Which of these 8 crystals of space group Pmm2 comes to a density of 3.800 g/cm³, within 0.080 g/cm³? Each is calculated in turn with GFN1-xTB using tblite. Each candidate's mean atomic mass is already available, as listed here.

| candidate | mean atomic mass (u) |
|---|---|
| SiGe2Sn | 73.0 |
| Al3InP4 | 40.0 |
| InB7P4N4 | 23.2 |
| B7SbP8 | 27.8 |
| In6AsP5 | 76.6 |
| Al3In3AsP5 | 54.6 |
| GaB7P4N4 | 20.3 |
| AlB7P4N4 | 17.7 |

Within crystals of space group Pmm2, earlier results link a higher mean atomic mass to a higher density in most cases. This points the search to the next candidate. The first candidate is InB7P4N4, with a density of 3.074 g/cm³. The last value is too low. A higher mean atomic mass points to Al3InP4, at 40.0 u, which gives 2.928 g/cm³. Contrary to the expectation from its mean atomic mass, Al3InP4 is further from the target. We continue with this in mind. To raise the result, we choose Al3In3AsP5, whose mean atomic mass of 54.6 u is higher. The calculation gives 3.823 g/cm³. This crystal is therefore the one sought, and the search ends after three runs.